Minimum direct gap of Li2Ga2Se3S (Cm) as a function of thickness of a film with (010) faces

We search for the thickness of a film with (010) faces that brings the minimum direct gap of Li2Ga2Se3S (Cm) to 1.0 eV. The tolerance is 0.1 eV. All runs use PBEsol in VASP. Runs are possible only at 3.9, 5.9, 7.9 and 9.8 Å.

The first run, at 7.9 Å, gives 1.4 eV. Too high so far. To find the direction, we try 5.9 Å. The result is 1.5 eV. The last change made things worse. We switch to the other side and try 9.8 Å. There the value is 1.0 eV. The tolerance is met, so the search ends. It took three runs in total.

The following table collects every run, in order of execution.

| thickness (Å) | minimum direct gap (eV) |
|---|---|
| 7.9 | 1.4 |
| 5.9 | 1.5 |
| 9.8 | 1.0 |